Which of these 9 crystals of space group I-42d has a band gap of 1.911 eV, give or take 0.030 eV? We go through them one by one, computing the band gap with MVS in VASP. Before any of this, the structures had been relaxed with a different method, HSE06. Each candidate's mean atomic mass is already available, as listed here:

\begin{tabular}{lr}
\hline
candidate & mean atomic mass (u) \\
\hline
AlCuS2 & 38.66 \\
AlAgTe2 & 97.51 \\
NaAlTe2 & 76.29 \\
MgSiP2 & 28.58 \\
GeSe2 & 76.86 \\
MgSiAs2 & 50.56 \\
AlAuTe2 & 119.79 \\
ZnSnP2 & 61.51 \\
AlAuS2 & 72.02 \\
\hline
\end{tabular}

Among earlier results for crystals of space group I-42d, those with a higher mean atomic mass mostly have a larger band gap, so that is what guides the choice here.

We start with MgSiAs2, and its band gap comes out as 1.834 eV. The value is too low. The next choice is therefore ZnSnP2, which has a higher mean atomic mass of 61.51 u, and its result is 1.868 eV. A straight line through the last two results puts the target at a mean atomic mass of about 75.36 u. Among the candidates left, NaAlTe2 comes nearest with 76.29 u, and it gives 3.466 eV. The linear estimate from the last two results is a mean atomic mass of about 61.91 u. Of those left, AlAuS2 is nearest, with 72.02 u, and it comes out at 1.902 eV. So this is the crystal we were looking for.